**Target ionisation energy among films that contain potassium**

We want to find, among 11 films that contain potassium, one with an ionisation energy of 9.0 eV, give or take 0.2 eV. Candidates are calculated one after another with PBE0@PBE in GPAW 26.7.0. The geometries used here come from an earlier relaxation with PBE. The band gap of each candidate is already known from earlier calculations and is listed below.

```
candidate,crystal structure,film,band gap (eV)
K3Na2Cl5(110),–,"11 Å, Na at the surface",5.98
KLaPdO3(100),C2/m,13.0 Å,2.82
KNaTe(001),Pnma,4.7 Å,3.20
CsKSnCl6(110),F-43m,11.1 Å,4.76
Rb2K3Cl5(110),–,"11 Å, Rb at the surface",6.23
KClO4(001),Pnma,11.2 Å,8.19
K2S3(100),Cmc2_1,14.7 Å,3.09
KF(001),rock salt,5.4 Å,7.66
KCl(110),–,"11 Å, K at the surface",6.30
K3P(0001),P6_3/mmc,15.2 Å,1.39
K3BrCl2(001),Immm,20.7 Å,6.20
```

In earlier work on films that contain potassium, the ionisation energy has generally been higher where the band gap is larger, so we pick candidates with that in mind.

We start with K3Na2Cl5(110), which gives 7.8 eV. The value falls short of the target, which points to a larger band gap. The next candidate is KF(001), with 7.66 eV, giving 8.1 eV. Since the value is too low, a crystal with a larger band gap comes next. That is KClO4(001), at 8.19 eV, and it yields 9.1 eV. The result meets the target of 9.0 eV, so this is the crystal we wanted.